A target formation energy among crystals of space group I4_1/a that contain oxygen

Below, 11 crystals of space group I4_1/a that contain oxygen are examined one at a time until one has a formation energy within 0.0800 eV/atom of -1.2180 eV/atom. Each formation energy is calculated with PBE in Quantum ESPRESSO 7.5. The volume per atom of each candidate is known from earlier calculations and is listed below.

| candidate | volume per atom (Å³) |
|---|---|
| KMoO4 | 17.192 |
| ScNbO4 | 11.204 |
| LaNbO4 | 14.454 |
| YMn2O4 | 11.404 |
| CaWO4 | 13.488 |
| ZrHfO4 | 11.439 |
| HfSiO4 | 9.955 |
| SrWO4 | 15.253 |
| KIO4 | 18.681 |
| NbAlO4 | 9.905 |
| BiVO4 | 13.091 |

In earlier results for crystals of space group I4_1/a that contain oxygen, the formation energy was mostly higher when the volume per atom was larger. The next candidate is chosen with this in mind.

Starting with CaWO4, we obtain -2.6414 eV/atom.

Too low. Moving to a larger volume per atom, the search takes KIO4, at 18.681 Å³, which returns -0.7083 eV/atom.

A straight line through the two latest results meets the target at a volume per atom of about 17.312 Å³, so the next candidate is KMoO4, at 17.192 Å³. It yields -1.7116 eV/atom.

No candidate was found. Going by the results collected and the rule used to choose candidates, a crystal that meets the target would have a volume per atom between 17.192 Å³ and 18.681 Å³. None of the candidates still untried falls there. The best result, -1.7116 eV/atom, belongs to KMoO4.